Search for the biaxial strain in the (111) plane that gives GaCo (CsCl type) the wanted density

Using UPET 0.3.1 with PET-OMat-S, a series of runs for GaCo (CsCl type) was made to locate the biaxial strain in the (111) plane that gives a density of 8.964 g/cm³ to within 0.020 g/cm³. At -1.5, -0.75, 0, +0.75 and +1.5 %, and at no other setting, runs could be performed.

A value of 8.918 g/cm³ is obtained in the first run, at 0 %. Given that stretching a crystal usually lowers its density, and that the value so far is too low, the next setting is -1.5 %. It gives 9.088 g/cm³. The linear estimate based on the last two runs is about -0.41 %. Running at the nearest available setting, -0.75 %, yields 9.005 g/cm³. No available setting meets the target. Between the neighbouring settings -0.75 % and 0 % the results bracket 8.964 g/cm³, but both lie outside the tolerance. Linear interpolation gives about -0.40 % for the target, and the closest result is that of -0.75 %, at 9.005 g/cm³.

In the table that follows, each run mentioned above appears in the order in which it was performed.

```
strain (%)  density (g/cm³)
0                     8.918
-1.5                  9.088
-0.75                 9.005
```